The aim is a transverse strain of 0.43 % for Hf3N2 (R-3m), within 0.05 %, by changing the strain along [0001] under uniaxial stress. Each setting was calculated with MACE-MPA-0, using MACE 0.3.16. Keep in mind that we can only run the calculations at -2, -1, +1 and +2 %, so the answer has to be one of those settings.

The first run, at -1 %, gives 0.26 %. The current result is too low, and a crystal that is stretched in one direction usually shrinks across it. Putting those two together, the next setting to try was -2 %. It gave 0.52 %. No setting hits the target. The results for -2 % and -1 %, which are neighbours in the range, bracket 0.43 %, but neither is within the tolerance. The closer of the two is -2 %, at 0.52 %. A straight line between them reaches 0.43 % at about -1.7 %.